The question is which pressure gives MgGeSn4O6 (P4mm) a mean nearest-neighbour distance of 2.1362 Å, within 0.0010 Å. It is answered by calculations with rev-vdW-DF2, carried out in VASP. Calculations are available only at the following settings: 0, 1.5, 3, 4.5 and 6 GPa.

The search begins at 6 GPa, which gives 2.1254 Å.

As the result to date is too low, and because pressure usually brings the atoms closer together, the search moves to 3 GPa. This gives 2.1361 Å.

This is within the tolerance, and the search ends after two runs.